This section determines the pressure for which Al4SbAsP2 (Pmm2) has a mean nearest-neighbour distance of 2.360 Å, with a tolerance of 0.004 Å. The calculations were done with VASP at the PBEsol level. Permitted settings for the runs: 0, 2, 4 and 8 GPa.

A first calculation at 0 GPa yields 2.434 Å. Given that the present value is too high and that pressure usually brings the atoms closer together, the appropriate next setting is 4 GPa. It gives 2.395 Å. A straight line through the last two points meets the target at about 7.6 GPa, so the next run is at 8 GPa, the nearest available setting. It gives 2.362 Å. This meets the target of 2.360 Å within the tolerance, and the search stops here.